## Finding the share of Ni replaced by Pd at which Ni (fcc) reaches a target lattice parameter a

The question is at which share of Ni replaced by Pd the lattice parameter a of Ni (fcc) reaches 3.87 Å, within 0.02 Å. This can be answered with calculations using PBEsol in the unnamed code. Only the following settings can be run: 0, 25, 75 and 100 %.

Starting at 75 %, the calculation gives 3.79 Å. Too low so far. To see which way the value moves, a second run at 0 % is needed, and it gives 3.46 Å. Drawing a straight line through the last two points puts the target near 93 %. I used 100 %, the closest available setting, and got 3.87 Å. This result is close enough to 3.87 Å, and the search ends after three runs.